Finding a crystal with the wanted mean nearest-neighbour distance among crystals that contain molybdenum

The question: which of 10 crystals that contain molybdenum has a mean nearest-neighbour distance of 2.1599 Å, within 0.0200 Å? We calculate the mean nearest-neighbour distance with PBE in SIESTA, one candidate at a time.

For each candidate we already know the mean atomic mass, shown in the table below.

<table>
<tr><th>candidate</th><th>structure</th><th>mean atomic mass (u)</th></tr>
<tr><td>TaMo3N4</td><td>P-3m1</td><td>65.60</td></tr>
<tr><td>NbMoS4</td><td>Cmmm</td><td>52.85</td></tr>
<tr><td>W2MoSi6</td><td>C222</td><td>70.24</td></tr>
<tr><td>AgMoO3</td><td>cubic perovskite</td><td>50.36</td></tr>
<tr><td>IrMoO4</td><td>Cmmm</td><td>58.69</td></tr>
<tr><td>MoF3</td><td>R-3c</td><td>38.24</td></tr>
<tr><td>Ta2V3Mo3</td><td>Pmm2</td><td>100.32</td></tr>
<tr><td>TaMoC2</td><td>P-3m1</td><td>75.23</td></tr>
<tr><td>WMoSe6</td><td>P4mm</td><td>94.20</td></tr>
<tr><td>VMoSe5</td><td>I4mm</td><td>77.39</td></tr>
</table>

We can use a trend from earlier results. For crystals that contain molybdenum, the mean nearest-neighbour distance is mostly larger where the mean atomic mass is higher. The first candidate is NbMoS4, and its mean nearest-neighbour distance comes out as 2.4134 Å. The value is too high. Going to a lower mean atomic mass, the next candidate is MoF3 at 38.24 u, giving 2.0649 Å. That is too low, so next we take a crystal with a higher mean atomic mass: AgMoO3, whose mean atomic mass is 50.36 u. It gives 2.1282 Å. Let's close this search. Our rule and the runs so far tell us the right crystal should sit between 50.36 u and 52.85 u in mean atomic mass. There is no remaining candidate in that interval. Of everything we computed, AgMoO3 came closest, with 2.1282 Å.